## Search among films with (001) faces by ionisation energy

Which of 12 films with (001) faces has an ionisation energy of 6.2 eV, within 0.1 eV? The ionisation energy is calculated for one candidate at a time with LDA in VASP 6.6.1. Geometries come from an earlier relaxation with r2SCAN. Listed below is the band gap for each candidate, as found in earlier calculations.

```
candidate	crystal structure	film	band gap (eV)
CsAgCl2(001)	Cmcm	11.1 Å	2.529
SiGe(001)	C2/c	9.6 Å, H-capped	0.455
LiAgCl2(001)	–	11 Å, Li at the surface	1.836
Y2HfO5(001)	Cmcm	16.1 Å	3.139
ThGeO4(001)	I4_1/a	11.5 Å	3.768
RbCl(001)	rock salt	10.0 Å	4.544
Pb3Se2S(001)	Immm	12.8 Å	0.851
SrS(001)	rock salt	9.0 Å	2.384
GeO2(001)	P4_12_12	7.2 Å	2.171
Na4ZnCdS4(001)	I222	21.8 Å	1.936
CsI3(001)	Pnma	5.0 Å	2.064
BaWO4(001)	I4_1/a	6.3 Å	4.508
```

Among films with (001) faces, a larger band gap has mostly gone with a higher ionisation energy in earlier results, and the search uses this as a guide.

1. Starting with SiGe(001), the calculation gives 4.5 eV.
2. With the value below the target, GeO2(001) is tried next for its larger band gap of 2.171 eV. The result is 8.2 eV.
3. The last two results, joined by a straight line, point to a band gap of about 1.243 eV. Taking Pb3Se2S(001) (0.851 eV), the closest remaining, gives 4.9 eV.
4. According to a straight line through the last two results, the target corresponds to a band gap near 1.371 eV. LiAgCl2(001), whose band gap of 1.836 eV is closest among those left, yields 5.6 eV.
5. Since the result is too low, the next candidate has a larger band gap. CsI3(001), with 2.064 eV, gives 6.2 eV.

Since the result falls within the tolerance of the target, this crystal is the answer and the search ends.